**Searching among films that contain arsenic for a given electron affinity**

Which of 9 films that contain arsenic has an electron affinity of 3.546 eV, to within 0.020 eV? To answer this, the electron affinity is calculated for one candidate at a time, with TPSS in VASP. All structures had first been relaxed with PBEsol, and the calculations were then done on them. The following table shows the band gap of the candidates, as found in earlier calculations.

```
candidate,crystal structure,film,band gap (eV)
Ga3In2As4P(100),I-4m2,8.2 Å,1.03
Al3Ga2As3P2(100),Imm2,7.9 Å,1.13
Ga3AlAs4(11-20),P3m1,10.0 Å,1.32
Al3SbAs2(100),Imm2,10.3 Å,0.71
Al2GaAs3(100),I-4m2,8.0 Å,1.13
Al5As2P3(11-20),R3m,7.9 Å,1.30
Al4Sb3As(010),Cm,10.7 Å,0.55
AlGaIn3As5(11-20),R3m,4.2 Å,1.70
In3As2P(110),C222_1,17.1 Å,0.95
```

For films that contain arsenic, previous results indicate that the electron affinity is mostly smaller where the band gap is larger. The search makes use of this when choosing the next crystal.

First, Ga3In2As4P(100) is calculated, giving 3.876 eV. Since the value exceeds the target, the next candidate should have a larger band gap. This is Ga3AlAs4(11-20), at 1.32 eV, which yields 3.880 eV. Here the rule of thumb fails, as Ga3AlAs4(11-20) is further from the target. Since band gap is not all that counts, we proceed with the search. As the result lies above the target, the next choice is AlGaIn3As5(11-20), with a larger band gap of 1.70 eV. It gives 3.538 eV. That matches the target, 3.546 eV, and the search ends here.